### Finding the strain along a shortest lattice vector under uniaxial stress that gives Sb2S3 (single layer) the wanted band gap

This part looks for the strain along a shortest lattice vector under uniaxial stress that gives Sb2S3 (single layer) a band gap of 0.471 eV, within 0.020 eV. All runs use PBEsol in VASP. We can only run the calculation at 0, +1.2, +2.4 and +4.8 %.

We start at 0 %, which gives 0.629 eV. A first run at the outermost setting gave a value that was too high. The only way to go from there is toward the other end, so we tried +2.4 % next and got 0.480 eV. This meets the target of 0.471 eV within the tolerance, so no further runs are needed.